Screening of crystals that contain tin for a target mean nearest-neighbour distance

Which of 15 crystals that contain tin has a mean nearest-neighbour distance of 2.6974 Å within 0.0500 Å? Candidates are calculated one after the other with PBE in VASP 6.6.1.

Known values of the mean atomic mass for all candidates are given in the following table.

```
candidate      structure  mean atomic mass (u)
CoNiSn2           P4/mmm                 88.76
Ge2SnTe2Se          Imm2                 99.69
BaSnAsI             Pmm2                114.47
Cs2SnH6O6            R-3                 32.44
Zr2GeSn2C3          Cmm2                 66.07
InCuSn              P3m1                 99.03
CaMg7Sn4           P-43m                 57.09
Li2CdSn          Heusler                 61.25
Si6Sn                R3m                 41.03
ZnSn2PbO4           I4mm                 71.75
ZrCo2SnH6           Amm2                 33.38
Ni3CuAg3AuSn4       P2/m                102.92
LiNi2Sn          Heusler                 60.76
Mg2SiSnAs4            C2                 61.89
La2ZnSnO6            R-3                 55.79
```

The selection uses a trend from earlier results for crystals that contain tin: where the mean atomic mass is higher, the mean nearest-neighbour distance is mostly larger.

Zr2GeSn2C3 is calculated first and gives 2.2647 Å.

Below target. Next is InCuSn, with a higher mean atomic mass (99.03 u). Result: 2.7259 Å.

The crystal therefore matches the target, and no further candidates are needed.